## Finding the biaxial strain in the (0001) plane that gives TiSi2C3 (P3m1) a chosen band gap

Using PBEsol in GPAW, we look for the biaxial strain in the (0001) plane at which TiSi2C3 (P3m1) has a band gap of 1.16 eV, give or take 0.01 eV. Calculations are available only at the following settings: -1.5, -0.75, 0, +0.75 and +1.5 %.

We start at 0 % and obtain 1.22 eV. This is above the target, and one run does not show which way to go, so a second run is made at +1.5 %. It gives 1.25 eV. That moved us away from the target. We turn around and try -0.75 %, which gives 1.20 eV. Still short of the target after a step in the right direction, we go on to -1.5 %. The result is 1.16 eV. Since this is close enough to 1.16 eV, within the tolerance, no further runs are needed. The search took four runs in total.

The table below lists every run described above, in the order in which it was made.

| strain (%) | band gap (eV) |
|---|---|
| 0 | 1.22 |
| 1.5 | 1.25 |
| -0.75 | 1.20 |
| -1.5 | 1.16 |